Dependence of the density of ZnO (zinc blende) on share of Zn replaced by Mg

Calculations with rigid-ion Morse in LAMMPS were used to establish at which share of Zn replaced by Mg the density of ZnO (zinc blende) comes to 4.17 g/cm³, with a tolerance of 0.20 g/cm³. Calculations are available only at 0, 25, 50, 75 and 100 %.

The search was started at 25 %, where a value of 5.02 g/cm³ was obtained.

Being above the target, this value calls for a second run to show which way to go. At 50 %, 4.25 g/cm³ was obtained. With this result inside the tolerance, the search was concluded after two runs.